At which thickness of a film with (10-10) faces does the mean nearest-neighbour distance of CdSe (wurtzite) come to 2.5724 Å, within 0.0010 Å? I tried to answer this with PBEsol calculations in VASP. I could only run the calculations at 3.7, 7.5, 11.2 and 14.9 Å, so the answer has to come from those settings.

At 14.9 Å, the result is 2.6016 Å. At the edge of the available range, the first setting gives a value above the target. The search is thus restricted to one side. Setting 11.2 Å is tried next and yields 2.5905 Å. The direction was right, the distance too short. At 7.5 Å, further on, I get 2.5721 Å. That is close enough to the target of 2.5724 Å, so the search ends after three runs.